**Protocol: finding a chosen volume per atom within a set of crystals of space group R-3**

The volume per atom is to be calculated with SevenNet-l3i5 in SevenNet, one crystal at a time, until one of 12 crystals of space group R-3 is found with a value of 11.4 Å³, within 0.1 Å³.

For every candidate, the mean atomic mass is known in advance:

```
candidate  mean atomic mass (u)
WSeO6                     44.85
Lu3GaO6                   69.06
Pr2TiAlO6                 45.27
MgAg2C2O6                 32.73
NbBiH2O6                  39.99
MnGeO3                    35.11
Ca2ScRuO6                 32.22
La2AlBiO6                 60.98
WSe3O12                   38.30
HfZnO3                    58.37
La2TiPbO6                 62.89
La2MgCrO6                 45.01
```

Among crystals of space group R-3, a higher mean atomic mass has mostly gone together with a larger volume per atom in earlier results. The search uses this as a guide.

Candidate 1 is La2MgCrO6, giving 12.1 Å³.

Because the last result exceeds the target, NbBiH2O6 is taken next for its lower mean atomic mass of 39.99 u. Its result is 10.0 Å³.

Joining the last two results by a straight line gives a mean atomic mass of roughly 43.34 u for the target. The nearest candidate left is WSeO6 (44.85 u), and it gives 11.4 Å³.

This value satisfies the tolerance, and the search among the crystals stops with this one.